Target minimum direct gap for MgTe (wurtzite): search over the biaxial strain in the (0001) plane

For MgTe (wurtzite), the biaxial strain in the (0001) plane is to be found at which the minimum direct gap comes to 2.546 eV, with a tolerance of 0.001 eV. The runs are done with revPBE in SIESTA. Runs can be performed at the following settings only: -1, -0.5, 0, +0.5 and +1 %.

The search is started at 0 %, where 2.499 eV results.

The result is too low, and the direction cannot be told from a single run. At -0.5 %, 2.546 eV is then found. The target of 2.546 eV is reached within the tolerance. No further settings were tried.